# Looking for the right minimum direct gap among crystals that contain germanium

Which of 9 crystals that contain germanium has a minimum direct gap of 5.2 eV, within 0.1 eV? Calculations with revTPSS in VASP 6.6.1, one candidate at a time, can find out. Before these calculations, the crystal structures had been relaxed with LDA. Each candidate comes with a known mean atomic mass, shown in the following table.

```
candidate  structure  mean atomic mass (u)
Ge2SiN4           Pm                    33
Zn2SiGeN4       P2_1                    36
SiGeO4          Cmmm                    27
Mg2SiGeN4       P2_1                    26
ZrTiGe2O6       P4mm                    38
Si3GeO8         P3m1                    24
ZrTiGe2O6       I4mm                    38
SiGeSn2N4     Pmc2_1                    49
Fe4Si3Ge          R3                    48
```

For crystals that contain germanium, earlier calculations suggest that the minimum direct gap is mostly smaller when the mean atomic mass is higher. The choice of candidates follows that trend.

1. To begin, SiGeO4 is calculated. Its minimum direct gap is 3.6 eV.
2. To bring the value up, a crystal with a lower mean atomic mass is chosen: Si3GeO8, at 24 u. It gives 5.2 eV.

Finally, Si3GeO8 hits the mark with 5.2 eV, and no further runs are needed.